Matching a required electron affinity within films that contain sulfur

I ask which of 11 films that contain sulfur has an electron affinity of 2.91 eV, within 0.08 eV, and calculate the electron affinity for one candidate at a time with HSE06@PBE in GPAW. The structures used here had been relaxed beforehand with PBEsol, not with the method of the calculations themselves.

The following table collects the band gaps of the candidates, taken from earlier calculations.

| candidate | crystal structure | film | band gap (eV) |
|---|---|---|---|
| Al3GaS6(010) | Cm | 7.2 Å | 2.6 |
| GeSnSeS(110) | Pmc2_1 | 14.6 Å | 1.3 |
| Ga2SeS(100) | Pmn2_1 | 3.7 Å | 1.8 |
| Na3PS4(001) | – | 14 Å, S at the surface | 3.6 |
| GeS2(110) | I-42d | 7.9 Å | 3.0 |
| Y3Al3S2O7(11-20) | – | 8 Å, S at the surface | 4.4 |
| Zn3Te2S(10-10) | – | 11 Å, S at the surface | 2.3 |
| Mg3Se2S(010) | Cmc2_1 | 3.6 Å | 4.2 |
| HgS(110) | – | 10 Å, S at the surface | 1.3 |
| BaCaSn2S4(010) | – | 12 Å, Ca at the surface | 2.4 |
| Sn3TeSe3S2(110) | – | 8 Å, Te at the surface | 0.9 |

In earlier results for films that contain sulfur, crystals with a larger band gap mostly had a smaller electron affinity. I rely on this when picking the next candidate.

The first candidate is Ga2SeS(100), and its electron affinity comes out as 4.44 eV. Since the result lies above the target, I choose a candidate with a larger band gap. It is Mg3Se2S(010) (4.2 eV), and the result is 2.69 eV. Drawing a straight line through the two latest results, I expect the target at a band gap of roughly 3.9 eV. Among those left, Na3PS4(001), at 3.6 eV, is nearest, and I obtain 2.90 eV. This crystal meets the target of 2.91 eV, so the search ends here.